## Finding the biaxial strain in the (001) plane that gives AlGa4P5 (Cm) a chosen minimum direct gap

For AlGa4P5 (Cm), we search for the biaxial strain in the (001) plane that brings the minimum direct gap to 2.5 eV, accepting any result within 0.1 eV. All runs use HSE06@PBE in GPAW. All calculations start from structures previously relaxed with PBE. Runs are available at -1, 0, +1 and +2 % and at no other settings.

Starting at 0 %, we get a result of 2.7 eV.

The value lies above the target. One point does not show the direction of change, so we try +1 % next and get 2.5 eV.

This is within the tolerance, so the search is complete.